I wanted to find the pressure at which MgGeO2 (Amm2) has a lattice parameter c of 9.40 Å (tolerance 0.03 Å), so I ran SIESTA 5.4.2 with LDA at several settings. Runs are possible only at 0, 5, 10 and 15 GPa.

I began with 0 GPa, which gave 9.87 Å.

The value so far was too high. Since pressure usually shortens the lattice parameters, I knew which side to go to, and the next run at 5 GPa gave 9.57 Å.

Following a straight line through the last two results, I expected the target near 7.8 GPa. So I tried 10 GPa, the nearest setting, and got 9.38 Å.

This meets the target of 9.40 Å within the tolerance, and I ended the search after three runs.